To find which of 11 crystals of space group C222 reaches a band gap of 6.737 eV within 0.200 eV, the candidates are calculated in turn with rSCAN in GPAW. The calculations start from structures that were relaxed earlier with r2SCAN. The search is guided by the mean atomic mass, which is known for each candidate and listed here.

| candidate | mean atomic mass (u) |
|---|---|
| Al4Cu2AsPSe4 | 55 |
| GaInSb2 | 107 |
| Si2CO6 | 18 |
| Si2SnO6 | 30 |
| Ti2MoSi6 | 40 |
| Ti2GeO6 | 29 |
| Ti2WSi6 | 50 |
| Mg2ZnCd3Te6 | 101 |
| Ti2TaSi6 | 49 |
| TiSi2O6 | 22 |
| TiGe2O6 | 32 |

In earlier results for crystals of space group C222, the band gap mostly falls as the mean atomic mass rises, so that a higher mean atomic mass goes with a smaller band gap. The candidates are chosen accordingly.

The first candidate is Si2SnO6, with a calculated band gap of 3.991 eV. To bring the value up, the next candidate should have a lower mean atomic mass. The choice is Si2CO6, at 18 u, which gives 6.691 eV. With this result inside the tolerance, the crystal is identified, and the workflow stops after two runs.